Which of the 9 point defects in crystals that contain silicon has a substitution energy of 0.38 eV, give or take 0.08 eV? I checked one candidate at a time with PET-MAD-S 1.6 calculations in UPET 0.3.1. The table below collects the change in volume per atom of the candidates from earlier calculations.

```
candidate  crystal structure                      defect  change in volume (%)
YNi2Si2               I4/mmm  Sb-doped, cell of 25 atoms                   3.0
Cu2SiS3                   Cc  Bi-doped, cell of 36 atoms                   3.6
Si3Sn                     R3  Ga-doped, cell of 24 atoms                  -1.6
Si3Ge5                 P-43m  Bi-doped, cell of 32 atoms                   2.3
Ta2NbSiC2               I4mm  Hf-doped, cell of 30 atoms                   0.6
SiGe7                     R3  As-doped, cell of 32 atoms                   1.0
SnGeSiC                  R3m  Bi-doped, cell of 32 atoms                   3.0
ZrTiSi2               Pmn2_1  Ge-doped, cell of 32 atoms                   0.4
Si6GeSn                P-42m  Sb-doped, cell of 32 atoms                   1.4
```

To choose, I relied on what earlier results show for point defects in crystals that contain silicon: where the change in volume per atom is larger, the substitution energy is mostly higher too. The first candidate was Bi-doped SnGeSiC, and its substitution energy came out as 1.86 eV. The value was above the target. Going to a smaller change in volume per atom meant Ge-doped ZrTiSi2, at 0.4 %, which gave 0.35 eV. The target is met by Ge-doped ZrTiSi2, with 0.35 eV, and the search needed two runs.